## Ba2ZrPbO6 (Fm-3m): the biaxial strain in the (111) plane that gives a chosen density

The density of Ba2ZrPbO6 (Fm-3m) is to be brought to 7.285 g/cm³, within 0.020 g/cm³, by choosing the biaxial strain in the (111) plane. The calculations use Quantum ESPRESSO 7.5 with PBEsol. Calculations can be done at -2, -1, 0, +1 and +2 % and at no other setting.

A first calculation at 0 % yields 7.364 g/cm³. It is known that stretching a crystal usually lowers its density. With the current value too high, the search continues at +1 %, which yields 7.274 g/cm³. The result lies close enough to 7.285 g/cm³, so the search stops after two runs. An interpolation between runs puts the exact value of 7.285 g/cm³ at about +0.88 %.